Search over share of Cl replaced by Br for the effective hole mass of Cs2TeCl6 (Fm-3m)

Cs2TeCl6 (Fm-3m), effective hole mass. Want 1.86 mₑ, within 0.03 mₑ. Will scan share of Cl replaced by Br. PBEsol calculations in VASP. We can compute at 0, 16.7, 50 and 100 % and at no other settings.

Initial setting 0 %. Got 2.08 mₑ. The value from the first run was too high. That run was already at an end of the available settings. So the search moves to the one side left. Next is 50 %, with 1.54 mₑ. From a straight line through the last two results: about 20 %. Nearest setting, 16.7 %, gives 1.85 mₑ. Close enough to 1.86 mₑ. Search done after three runs.